# MgSiAs2 (I-42d): density against biaxial strain in the (001) plane

The workflow varies the biaxial strain in the (001) plane for MgSiAs2 (I-42d). It stops when the calculated density is within 0.01 g/cm³ of 3.56 g/cm³. All runs use HSE06 in the unnamed plane-wave code. The available settings are limited to -3, -1.5, 0, +1.5 and +3 %.

The first run is at 0 %. It gives 3.59 g/cm³.

The value so far is too high. Since stretching a crystal usually lowers its density, the next setting is taken from the side this points to. That setting is +1.5 %. It gives 3.56 g/cm³.

This meets the tolerance. The workflow ends the search.